## Finding the share of Si replaced by Ge that gives Pt2Si (I4/mmm) the wanted longitudinal speed of sound

For Pt2Si (I4/mmm), the longitudinal speed of sound should come to 4.17 km/s, within 0.01 km/s, and the task is to find the share of Si replaced by Ge that does this. Calculations are made with PET-OMAD-S in UPET. Runs are possible only at the following settings: 25, 50, 75 and 100 %.

First run: at 100 %, the value is 4.08 km/s.
Only one direction is open now. The first run used the setting at the edge of the range and fell short, so the next run uses 50 %. Its result is 4.20 km/s.
The target lies between the results at 50 % and 100 %, so the next run is at 75 %, between them. It gives 4.17 km/s.
The target of 4.17 km/s is now met within the tolerance, so the search ends after three runs.

Below is the full list of these runs, in the order in which they were run.

| share replaced (%) | longitudinal speed of sound (km/s) |
|---|---|
| 100 | 4.08 |
| 50 | 4.20 |
| 75 | 4.17 |